We looked for a crystal with a minimum direct gap of 1.91 eV, give or take 0.07 eV, among 12 films that contain selenium. Candidates were calculated one by one with PBE in CP2K 2026.2. From earlier calculations, the candidates have the following values of mean nearest-neighbour distance:

```
candidate,crystal structure,film,mean nearest-neighbour distance (Å)
HgSe(10-10),P3_221,12.4 Å,2.51
Sn2SeS(11-20),R-3m,4.2 Å,2.71
SnPbSeS(11-20),R3m,4.3 Å,2.72
Zr3Se2O4(100),–,"8 Å, Se at the surface",2.34
SrAgSeF(100),P4/nmm,10.5 Å,2.57
Ca3Se2S(11-20),P-6m2,8.2 Å,2.80
SnPbSe2(11-20),R-3m,4.3 Å,2.81
ZrSe2(100),Pca2_1,10.0 Å,2.60
ZnSe(110),zinc blende,4.1 Å,2.40
Cd2SeS(11-20),R3m,6.4 Å,2.55
ZnCdSeS(11-20),P3m1,6.2 Å,2.40
Pb3Se2S(001),Immm,19.6 Å,2.96
```

Among films that contain selenium, a larger mean nearest-neighbour distance has mostly gone with a smaller minimum direct gap in earlier results, and the search uses that as a guide. The search begins with Ca3Se2S(11-20), at 2.32 eV. Too high. We move to a larger mean nearest-neighbour distance and try Pb3Se2S(001) (2.96 Å), which gives 0.30 eV. The last two results, joined by a straight line, point to a mean nearest-neighbour distance near 2.83 Å. Of the remaining crystals, SnPbSe2(11-20) fits best (2.81 Å). Its result is 1.44 eV. No match this time. For the target (1.91 eV), the results and the selection rule point to a mean nearest-neighbour distance somewhere between 2.80 Å and 2.81 Å, and none of the candidates left to try lies there. Closest so far: Ca3Se2S(11-20), with 2.32 eV.